A crystal with a band gap of 2.165 eV within 0.200 eV is sought among 11 crystals that contain silicon. The calculations, performed one candidate at a time, employ r2SCAN+D4 in the unnamed plane-wave code.

The mean nearest-neighbour distance of each candidate, known from earlier calculations, is listed below.

| candidate | mean nearest-neighbour distance (Å) |
|---|---|
| SiBPN4 (R3) | 1.492 |
| GaCuSiO4 (Cc) | 1.692 |
| K2BaSi4 (Ima2) | 2.787 |
| CdSiBi2 (I-42d) | 2.740 |
| ThSiO4 (I4_1/amd) | 1.758 |
| SiC (wurtzite) | 1.879 |
| BaLi2Si4 (Ima2) | 2.608 |
| SiO2 (P4_2/mnm) | 1.757 |
| SiC (zinc blende) | 1.882 |
| Al2Ga2SiO8 (C2/m) | 1.768 |
| SiC (P6_3mc) | 1.880 |

Earlier results for crystals that contain silicon show that those with a larger mean nearest-neighbour distance mostly have a smaller band gap. This tendency guides the choice of candidates.

The initial candidate, SiBPN4, returns a band gap of 4.806 eV. The result being too high, the search proceeds to SiC (P6_3mc), whose mean nearest-neighbour distance of 1.880 Å is larger. It returns 2.602 eV. From a straight line through the last two results, a mean nearest-neighbour distance of about 1.957 Å is expected to meet the target. The remaining candidate nearest to this is SiC (zinc blende), at 1.882 Å, giving 1.709 eV. The search ends without a crystal meeting the target of 2.165 eV. Given the computed values and the selection rule, a suitable crystal should have a mean nearest-neighbour distance in the range 1.880 Å to 1.882 Å, yet no untried candidate lies in that range. The nearest value, 2.602 eV, was obtained for SiC (P6_3mc).